Searching crystals of space group I-4m2 for one with the wanted bulk modulus

I went looking among 11 crystals of space group I-4m2 for one with a bulk modulus of 38 GPa (tolerance 5 GPa), running VASP 6.6.1 with PBEsol on one candidate after another.

Here is the volume per atom for each candidate, taken from earlier calculations:

| candidate | volume per atom (Å³) |
|---|---|
| In3P2N | 21.7 |
| HfCdAs2O8 | 12.2 |
| CsAlF4 | 19.1 |
| Mg2Cd3Te5 | 33.9 |
| Ga5SbP4 | 21.6 |
| YGa2N3 | 13.3 |
| Al2InSbAs2 | 26.7 |
| Hg5TeSe4 | 30.1 |
| Al5As4P | 22.4 |
| Ga4InAs5 | 23.7 |
| MgZn2Te2Se | 27.7 |

From what we already know about crystals of space group I-4m2, a lower bulk modulus usually comes with a larger volume per atom. That guided the next pick. I began with Al5As4P and found a bulk modulus of 75 GPa. Too high. Next I took MgZn2Te2Se, whose volume per atom is larger (27.7 Å³), and got 49 GPa. Following a straight line through the last two results, the target lies at a volume per atom of about 29.9 Å³. The nearest crystal left is Hg5TeSe4 (30.1 Å³), and its result was 49 GPa. The result exceeded the target, and a candidate with a larger volume per atom was chosen, Mg2Cd3Te5 at 33.9 Å³. This gave 39 GPa. So this one fits, and I did not need to look further.